For NbWMo (Fmm2), the biaxial strain in the (001) plane giving a density of 11.964 g/cm³ within 0.020 g/cm³ is sought by calculation (PET-OMat-S, UPET 0.3.1). Runs can be set up at 0, +1.2, +2.4 and +3.6 %. Intermediate settings are not possible.

Initial setting 0 %. Result: 12.381 g/cm³. Value too high at this point. Because stretching a crystal usually lowers its density, the correction points toward +2.4 %. Run at +2.4 %: 12.097 g/cm³. Straight-line estimate: +3.5 %. Next run at the nearest available setting, +3.6 %. Result 11.952 g/cm³. The target was 11.964 g/cm³, and this result is within tolerance. Done.